## Which biaxial strain in the (0001) plane gives the wanted density for PtBi2 (P31m)

This search looks for the biaxial strain in the (0001) plane that gives PtBi2 (P31m) a density of 12.70 g/cm³. The tolerance is 0.02 g/cm³. Each run uses PET-MAD-S 1.6 in UPET. The search is limited to -1.2, 0, +1.2 and +2.4 %. Runs cannot be made at any other setting.

A first calculation at +1.2 % gives 12.65 g/cm³. So far the result is too low. Since stretching a crystal usually lowers its density, the search moves to −1.2 %. That run gives 12.89 g/cm³.

Between −1.2 % and +1.2 %, the value passes the target. The run at 0 % splits that range. It yields 12.77 g/cm³. The target, 12.70 g/cm³, sits between two neighbouring settings. These are 0 % and +1.2 %. Each result is outside the tolerance. +1.2 % gives the nearer value, 12.65 g/cm³. Interpolating between them gives roughly +0.7 %.

The following table gathers every run from the text. Each appears in the order it was made.

| strain (%) | density (g/cm³) |
|---|---|
| 1.2 | 12.65 |
| −1.2 | 12.89 |
| 0 | 12.77 |